### Screening crystals that contain hydrogen for a target effective electron mass

A search was undertaken among 13 crystals that contain hydrogen for an effective electron mass of 1.214 mₑ, within 0.100 mₑ. Candidates are treated individually, with rVV10 in VASP 6.6.1. The table below records the band gap of the candidates, taken from earlier calculations.

| candidate | band gap (eV) |
|---|---|
| HC5SIO (P2_1/c) | 0.84 |
| SiH9C3Cl (P2_1/m) | 5.62 |
| H4CSN2 (Pnma) | 3.13 |
| H11C16N3 (P-1) | 1.70 |
| H27C17S (P-1) | 2.55 |
| HgH14C14N2Cl2O (P-1) | 1.91 |
| SiH22C16Br6N2F2 (P-1) | 2.02 |
| H21C20 (P-1) | 1.49 |
| CdH6C2 (P2_1/c) | 3.44 |
| H9C12S2NO (P2_1/c) | 2.44 |
| Te4H6C13 (P-1) | 1.16 |
| H11C19 (P2_1/c) | 1.22 |
| TeH4CN2 (Pnma) | 2.32 |

Earlier results for crystals that contain hydrogen show that those with a larger band gap mostly have a smaller effective electron mass, and this guides the choice of candidates.

The first candidate is H9C12S2NO, whose effective electron mass comes out as 3.358 mₑ.

Since the value exceeds the target, the next candidate was chosen with a larger band gap. This is CdH6C2, at 3.44 eV, and the result was 0.800 mₑ.

A straight line through the last two results places the target at a band gap of about 3.28 eV. Of the remaining candidates, H4CSN2 (Pnma) comes nearest, at 3.13 eV, and it gave 1.522 mₑ.

The search now ends without a result. According to the results so far and the rule that directed the search, a band gap between 3.13 eV and 3.44 eV would be needed. None of the candidates not yet tried has a value in that range. The closest result belongs to H4CSN2 (Pnma), with 1.522 mₑ.